Among 12 crystals of space group I-4m2 that contain oxygen, one is sought whose density equals 10.951 g/cm³ within 0.200 g/cm³. The candidates are calculated one after the other with r2SCAN in the unnamed plane-wave code.

The candidates are listed below together with their known mean atomic mass.

```
candidate   mean atomic mass (u)
Li2YInO4                    35.2
CsKOs4O12                   62.5
TaWO4                       71.5
LaTaSiGeO8                  45.7
NbGaO4                      37.8
TiWO4                       49.3
ZrHfO4                      55.6
LuScAs2O8                   41.5
ZrHfGe2O8                   45.2
La3Ta2N3O4                  73.7
Ta2Bi3N3O4                  91.2
VSbO4                       39.4
```

Earlier results for crystals of space group I-4m2 that contain oxygen show that those with a higher mean atomic mass mostly have a higher density. This guides the choice of candidates. For LaTaSiGeO8, the first candidate, the calculation gives 6.229 g/cm³. To raise the result, the search moves to a higher mean atomic mass: Ta2Bi3N3O4, with 91.2 u, gives 11.023 g/cm³. As this agrees with the target value of 10.951 g/cm³ within the tolerance, this crystal is the one sought.